Here the strain along [11-20] under uniaxial stress is varied until the volume per atom of AlN (wurtzite) comes to 10.34 Å³, allowing 0.01 Å³ either way. Each run is an MEAM calculation in LAMMPS. Only the following settings can be run: -4.5, -3, -1.5 and 0 %.

A first run at 0 % comes out at 10.44 Å³. So far the result is too high, and because stretching a crystal usually gives it more volume, the search moves to -3 %. That run gives 10.34 Å³. That falls within the tolerance around the target, which ends the search.